### Search for a wanted Debye temperature among crystals that contain chlorine

Among 9 crystals that contain chlorine, the task is to find one with a Debye temperature of 353.1 K, within 9.0 K. The Debye temperature is calculated with PET-OMat-S in UPET 0.3.1, one candidate at a time. Below is a table of the candidates and their known mean atomic mass.

| candidate | structure | mean atomic mass (u) |
|---|---|---|
| Rb2WCl6 | Fm-3m | 63 |
| Cs3SbAsCl9 | P3m1 | 65 |
| Cd4Bi6ICl | C2 | 155 |
| CsRbSnCl6 | F-43m | 61 |
| KNa2Cl3 | Immm | 32 |
| Co2NCl | P3m1 | 42 |
| Cu2NCl | C2 | 44 |
| LiCl | rock salt | 21 |
| MnCdAsCl | R3m | 69 |

Earlier results for crystals that contain chlorine show that those with a higher mean atomic mass mostly have a lower Debye temperature. This guides the choice of candidates.

1. The search begins with Rb2WCl6. Its Debye temperature is 128.8 K.
2. Since the value is too low, the next choice is LiCl, with a lower mean atomic mass of 21 u. The result is 403.9 K.
3. A straight line through the last two results puts the target at a mean atomic mass of about 29 u. Of the candidates left, KNa2Cl3 comes nearest, at 32 u, and it gives 261.1 K.

After three runs, the search ends without a match. The results so far, together with the rule that guided the search, place the wanted crystal at a mean atomic mass between 21 u and 32 u. None of the remaining candidates falls in that range. The closest result was that of LiCl, at 403.9 K.